## Looking for the share of O replaced by N that gives CrReO4 (P-43m) the wanted distance to the site's neighbours

At which share of O replaced by N does the distance to the site's neighbours of CrReO4 (P-43m) come to 1.8953 Å, give or take 0.0040 Å? We answer this with r2SCAN runs in the unnamed plane-wave code. The available settings are limited to 0, 3.12, 6.25 and 12.5 %, and the answer must be sought among these.

Run 1 at 12.5 % gives 1.8247 Å. First run was at the edge of the available settings, and the value fell short. That leaves only settings on one side to try. Running 3.12 % next: 1.8281 Å.

The last step went the right way but not far enough, so we went on to 0 %. It gives 1.8947 Å. That is within the tolerance, so the search stops here after three runs.